An ionisation energy of 6.760 eV, within 0.100 eV, is sought among 12 films with (110) faces. For this purpose, the candidates are calculated individually with GPAW at the PBEsol level. All calculations were performed on structures previously relaxed with PBE.

Earlier calculations provide the band gap of every candidate, as summarised in the table below.

```
candidate,crystal structure,film,band gap (eV)
Ga3SbP2(110),–,"12 Å, Sb at the surface",0.193
Hf2Sn3O10(110),–,"7 Å, Hf at the surface",1.653
TiSnS4(110),Imma,10.2 Å,0.813
SiC(110),zinc blende,"13.9 Å, H-capped",1.555
YN(110),rock salt,3.5 Å,0.897
CsRbPtCl6(110),F-43m,14.7 Å,1.798
CdSiAs2(110),I-42d,6.3 Å,0.447
SiO2(110),C222_1,13.2 Å,1.615
MgGeP2(110),I-42d,8.2 Å,0.985
BN(110),–,"9 Å, B at the surface",2.209
ZnTe(110),zinc blende,13.1 Å,1.479
PbS(110),rock salt,8.5 Å,1.331
```

For films with (110) faces, a larger band gap has been found in earlier results to go mostly with a higher ionisation energy, and the selection was guided accordingly. The calculation for TiSnS4(110), chosen as the first candidate, gives 6.290 eV. A crystal with a larger band gap is required because the result lies below the target. YN(110), with a band gap of 0.897 eV, is calculated next and gives 2.784 eV. The result for YN(110) departs from the target despite the rule of thumb. Since the band gap is evidently not all that matters, the search is continued with the remaining candidates. With the result below the target, BN(110) is selected next for its larger band gap of 2.209 eV. This yields 6.698 eV. This crystal is thus the one sought, and no further candidates were calculated. In total, three runs were made.